## MgZnO2 (R3m): lattice parameter c against share of Mg replaced by Cd

The task is to find the share of Mg replaced by Cd for which the lattice parameter c of MgZnO2 (R3m) equals 16.6771 Å, allowing 0.0700 Å. Runs are done with SevenNet-l3i5 in SevenNet. Possible settings for the runs: 0, 33.3, 66.7 and 100 % only.

Began at 33.3 % and got 16.2516 Å. Since the value is too low and one run cannot show the trend, a run at 100 % follows. It gives 17.2491 Å. A straight line through the last two runs reaches the target at about 62 %. Nearest available setting is 66.7 %, which gives 16.6840 Å. This meets the target. Setting 66.7 %, result 16.6840 Å, after three runs.